Here 11 crystals that contain molybdenum are checked one at a time for a minimum direct gap of 2.6 eV, to within 0.1 eV, using rev-vdW-DF2 in Quantum ESPRESSO 7.5. For guidance, here is the known mean atomic mass of each candidate.

| candidate | mean atomic mass (u) |
|---|---|
| W2Mo2Te3Se5 (P3m1) | 111.44 |
| WMoTe2S2 (P3m1) | 99.85 |
| WMo2O6 (P3m1) | 52.41 |
| W2Mo2Te5S3 (Pm) | 107.81 |
| MoSnO5 (P2_1/m) | 42.09 |
| WMoO6 (Amm2) | 46.97 |
| WMoSe4 (Pmma) | 99.28 |
| WMoSe4 (P-6m2) | 99.28 |
| WMo2Te4Se2 (P3m1) | 116.01 |
| WMoSe4 (P-3m1) | 99.28 |
| MoTeSe (P-3m1) | 100.84 |

In earlier results for crystals that contain molybdenum, the minimum direct gap was mostly smaller where the mean atomic mass was higher. This helps decide which candidate to try.

We start with W2Mo2Te5S3 and get 0.3 eV. The last result sits below the target. Next comes MoSnO5, with its lower mean atomic mass of 42.09 u, and it gives 2.6 eV. That fits the target of 2.6 eV. The crystal is found after two runs.